# Screening films that contain phosphorus for a chosen electron affinity

Among 12 films that contain phosphorus, we look for an electron affinity of 4.23 eV within 0.04 eV. Candidates are run one after another, with LDA in CP2K. The relaxed structures come from PBEsol. For each candidate, the band gap is known from earlier calculations:

```
candidate           crystal structure   film  band gap (eV)
In6PN5(10-10)                    P31m  5.5 Å           0.70
AlIn4Sb2P3(11-20)                 R3m  6.4 Å           0.37
AlB3As2P2(010)                     Cm  6.8 Å           0.39
AlGa2AsP2(010)                     Cm  7.8 Å           1.10
Al2Ga2InP5(100)                 I-4m2  7.8 Å           1.04
Al2In2As3P(010)                    Cm  4.1 Å           1.74
AlInP2(11-20)                    P3m1  6.0 Å           1.07
Ga5As2P3(11-20)                   R3m  7.8 Å           1.01
GaInP2(11-20)                     R3m  4.0 Å           1.76
In2PN(11-20)                     P3m1  7.6 Å           0.63
AlGa4P2N3(11-20)                  R3m  6.8 Å           1.25
Ga2In3As2P3(11-20)                R3m  6.1 Å           0.39
```

We use a trend from earlier results for films that contain phosphorus: where the band gap is larger, the electron affinity is mostly smaller.

We start with AlIn4Sb2P3(11-20), which gives 4.83 eV. The value is above the target. We move to a larger band gap and try AlInP2(11-20) (1.07 eV), which gives 4.69 eV. This is too high, so we pick a crystal with a larger band gap: Al2In2As3P(010), at 1.74 eV. It gives 3.81 eV. The value is below the target. We move to a smaller band gap and try AlGa4P2N3(11-20) (1.25 eV), which gives 4.24 eV. That matches 4.23 eV. The search ends after four runs.